Calculations with VASP 6.6.1 at the PBEsol level are used to find the biaxial strain in the (0001) plane at which BaCd2SeC (P3m1) has a volume per atom of 22.844 Å³ ± 0.040 Å³. Calculations are available only at -1, 0, +1 and +2 %.

Run 1: 0 %, result 23.147 Å³. -1 % is chosen next. The value so far is too high, and stretching a crystal usually gives it more volume. The run with -1 % gives 22.861 Å³. The result matches 22.844 Å³ within the tolerance. The search ends after two runs.